### Locating the pressure at which WS3 (P-42_1m) reached the desired band gap

In this section, the pressure was sought at which the band gap of WS3 (P-42_1m) reached 0.55 eV to within 0.02 eV. The runs were made with PBE+D3(BJ) in VASP. Only the settings 0, 0.5, 1 and 2 GPa were open to calculation.

Starting at 0 GPa, the calculation gave 0.66 eV.

The first run used the extreme setting at one end of the available range, and its value was already too high. Only settings on one side of it could therefore bring the value down, and the next run used 0.5 GPa, which gave 0.55 eV.

With this value inside the tolerance, the search was complete after two runs.